The task is to find the pressure at which YCl3 (P6_3/m) has a band gap of 4.57 eV. A deviation of 0.02 eV is allowed. Each run is a calculation with rSCAN, done in Quantum ESPRESSO. The structures used here come from an earlier relaxation with r2SCAN. The runs can be done at 0, 1, 2 and 3 GPa. No other settings are possible.

The first run is at 2 GPa. It gives 4.65 eV. Too high. With one point we cannot tell which way to move. So we try 0 GPa. The result is 4.51 eV.

A linear estimate from the last two runs gives about 0.9 GPa. The nearest available setting is 1 GPa. There we get 4.60 eV. The settings 0 GPa and 1 GPa are neighbours. The target 4.57 eV lies between their results, but neither result is within the tolerance. The closest is 1 GPa, with 4.60 eV. A straight line between the two results reaches the target at about 0.7 GPa.